## A crystal with a set Young's modulus, chosen from crystals of space group Imm2 that contain phosphorus

One candidate at a time, MACE-MPA-0+D3(BJ) calculations in MACE give the Young's modulus of 9 crystals of space group Imm2 that contain phosphorus, with the aim of reaching 100.3 GPa within 9.0 GPa. Earlier calculations provide the formation energy for every candidate, as listed in the table.

| candidate | formation energy (eV/atom) |
|---|---|
| Al2B3PN4 | −0.8734 |
| TaNbP2 | −1.0257 |
| Al3In2As4P | −0.3259 |
| Al3As2P | −0.4792 |
| In2BP3 | −0.0176 |
| In5SbAs2P2 | −0.1387 |
| Al2GaP3 | −0.5217 |
| Ga2BP3 | −0.2271 |
| Al2GaAsP2 | −0.4804 |

Since earlier results for crystals of space group Imm2 that contain phosphorus show that those with a higher formation energy mostly have a lower Young's modulus, the formation energy of each candidate offered a guide to where its Young's modulus would lie.

1. The first result is that of Al3In2As4P: 79.2 GPa.
2. The result lies below the target. The next candidate therefore has a lower formation energy: Al3As2P, at −0.4792 eV/atom, which gives 100.6 GPa.

The crystal therefore meets the condition, and no further candidates need to be checked.